At which biaxial strain in the (100) plane does the strain normal to the plane of SiGeO4 (Cmmm) reach −0.905 %, within 0.200 %? Calculations with rigid-ion Morse in LAMMPS 22 Jul 2025 answer this. Keep in mind that the crystal can be computed at -2, -1, +1 and +2 % only.

The first run, at −1 %, gives 0.835 %. It is known that a crystal that is stretched in a plane usually gets thinner across it. Since the value so far is too high, this points the search toward +2 %, and that setting gives −1.574 %. The linear estimate from the last two runs is about +1.2 %. The closest setting we can use is +1 %, and there the result is −0.814 %. That result is close enough to −0.905 %, and the search stops after three runs.